## Crystals that contain cadmium with a desired formation energy

PBEsol calculations in GPAW, one candidate at a time, are used to find which of 14 crystals that contain cadmium reaches a formation energy of −0.5524 eV/atom within 0.0600 eV/atom. The mean nearest-neighbour distance of each candidate is known from earlier calculations, as listed below.

```
candidate	mean nearest-neighbour distance (Å)
K2CdSiS4 (I-42m)	2.4126
Zn2Cd2Se3S (Pm)	2.4326
CaCd2SbP (P3m1)	2.7754
Zr10AlCd6Sn (P-31m)	2.8762
Cd2Cu3AgSn2Se8 (C2)	2.4578
GaCd2AuS4 (I-42m)	2.3847
CdPb2SeS2 (P3m1)	2.8469
Mg2CdSnSe4 (P4/mmm)	2.7657
CaCdC2O6 (R-3)	1.4971
MgCd3O4 (P-4m2)	2.1130
MgZn2CdGe2O8 (Imm2)	1.9492
ZnCd4S5 (Cm)	2.4402
MgCd2O3 (P3m1)	2.0778
CdTe (P3_121)	2.8257
```

Earlier results show that crystals that contain cadmium with a larger mean nearest-neighbour distance mostly have a higher formation energy. The selection follows this trend.

The calculation begins with Zr10AlCd6Sn and yields −0.1590 eV/atom. Too high. A smaller mean nearest-neighbour distance is needed, so Cd2Cu3AgSn2Se8 (mean nearest-neighbour distance 2.4578 Å) is calculated, giving −0.3253 eV/atom. The linear estimate is a mean nearest-neighbour distance of about 1.8864 Å. MgZn2CdGe2O8, whose mean nearest-neighbour distance is 1.9492 Å, comes nearest and gives −1.7183 eV/atom. From a straight line through the last two points, the target lies at a mean nearest-neighbour distance near 2.3749 Å. We calculate GaCd2AuS4 (2.3847 Å) and obtain −0.5088 eV/atom. This crystal meets the target of −0.5524 eV/atom, ending the search after four runs.